We calculate the ionisation energy of 12 films that contain arsenic with PBEsol in GPAW 26.7.0, one candidate at a time, until one comes within 0.050 eV of 4.908 eV.

Earlier calculations give the band gap of all candidates, collected in the following table.

```
candidate          crystal structure                     film  band gap (eV)
AlGa2As3(100)                   Imm2                    8.1 Å           0.98
AlIn2Sb2As(11-20)               P3m1                   11.1 Å           0.67
SrZnAsF(100)                  P4/nmm                    4.1 Å           0.90
GaAlAs2(11-20)                  P3m1                    4.0 Å           1.88
Ga3AlAs4(11-20)                 P3m1                    8.0 Å           1.38
Al3SbAs2(010)                   Imm2                   18.6 Å           0.47
Al2InAs3(100)                  I-4m2                    4.1 Å           1.58
Al2SbAs(11-20)                  P3m1                   10.4 Å           1.02
In3Sb2As(10-10)                    –  12 Å, As at the surface           0.51
InBAsP(11-20)                   P3m1                    7.4 Å           0.71
Ca3AsN(001)                     Pnma                    6.7 Å           0.59
BAs(110)                 zinc blende                    6.8 Å           0.36
```

Previous results for films that contain arsenic show ionisation energy mostly increasing with band gap, so the candidates are chosen with that in mind. For Ca3AsN(001), the first candidate, we get 2.187 eV. That is too low, so we move to a crystal with a larger band gap: GaAlAs2(11-20), at 1.88 eV. It gives 5.665 eV. The last two results, joined by a straight line, point to a band gap near 1.60 eV. Running Al2InAs3(100), whose band gap of 1.58 eV is the nearest among those left, gives 5.339 eV. From the last two results, a linear estimate gives a band gap of about 1.18 eV. Al2SbAs(11-20), at 1.02 eV, is the closest remaining candidate, and the calculation gives 5.059 eV. A linear estimate from the last two results points to a band gap of roughly 0.72 eV. We take InBAsP(11-20), at 0.71 eV the nearest one left, and obtain 4.891 eV. This is the crystal we were looking for, and the search ends here.